The aim is to find which of 12 crystals that contain nitrogen has a mean nearest-neighbour distance of 2.22 Å, within 0.02 Å. The mean nearest-neighbour distance is calculated with rev-vdW-DF2 in Quantum ESPRESSO 7.5, one candidate at a time. The following table gives the known mean atomic mass of every candidate.

| candidate | structure | mean atomic mass (u) |
|---|---|---|
| AlBN2 | R3m | 16 |
| Ga8P3N5 | P3m1 | 45 |
| Al3B5N8 | Amm2 | 15 |
| Ga2InSbN2 | P3m1 | 67 |
| AlB2N3 | C2/m | 15 |
| BaRuN2 | R3m | 67 |
| FeBN2 | P-3m1 | 24 |
| B3SbN4 | P-6m2 | 26 |
| Ga8As3N5 | P3m1 | 53 |
| Ta4WN4Cl4 | P3m1 | 85 |
| GaN | zinc blende | 42 |
| AlBAsN | Amm2 | 32 |

The choice is guided by earlier results for crystals that contain nitrogen, in which a higher mean atomic mass was mostly accompanied by a larger mean nearest-neighbour distance.

1. The first candidate is Ga2InSbN2, whose mean nearest-neighbour distance comes out as 2.14 Å.
2. Because the last result is too low, the search moves to a crystal with a higher mean atomic mass, namely Ta4WN4Cl4 (85 u). The result is 2.21 Å.

Since this result is within the tolerance of the target value, the search among the candidates is complete.